I ran rev-vdW-DF2 in VASP 6.6.1 to find the strain along [010] under uniaxial stress at which WMoTe2Se2 (Cm) reaches a transverse strain of 0.23 %. The tolerance was 0.05 %. The runs are limited to -2.4, -1.2, +1.2 and +2.4 %.

The first run, at -2.4 %, gives 0.49 %. The current value is too high. The relevant fact here is that a crystal that is stretched in one direction usually shrinks across it. Following it, the next setting is +1.2 %. That run gives -0.26 %. The linear estimate from the last two runs is about -1.2 %. I used -1.2 %, the closest setting, and got 0.24 %. This one is within the tolerance. The search is finished.